This search finds the pressure that brings the density of Ba2LaTaO6 (R-3) to 7.07 g/cm³, with a tolerance of 0.04 g/cm³. All runs were done with PBE in Quantum ESPRESSO. Only the settings 0, 4, 8 and 16 GPa can be used here, so any value in between has to be judged from these runs.

At 0 GPa, the result is 6.94 g/cm³. At this point the result is too low. It is known that pressure raises the density. Following that, the next run uses 4 GPa, and the value there is 7.15 g/cm³. Between the neighbouring settings 0 GPa and 4 GPa the result passes through the target of 7.07 g/cm³, but neither setting lands inside the tolerance. The best available is 4 GPa, giving 7.15 g/cm³. A straight-line estimate places the crossing near 2.5 GPa.